Share of F replaced by Br as a control parameter for the longitudinal speed of sound of RbF (rock salt)

Calculations with PET-OMAD-S in UPET 0.3.1 are used to locate the share of F replaced by Br at which RbF (rock salt) has a longitudinal speed of sound of 3.276 km/s, within 0.050 km/s. Calculations are available only at 0, 25, 75 and 100 %.

The first run, at 100 %, gives 2.505 km/s. A value that is too low at the extreme setting of the range leaves only one direction open. The search continued with 75 % and obtained 2.793 km/s. A linear estimate from the last two runs places the target near 33 %. The closest setting that can be used is 25 %, and it yields 3.299 km/s. This meets the target 3.276 km/s within the tolerance, and no further run is needed.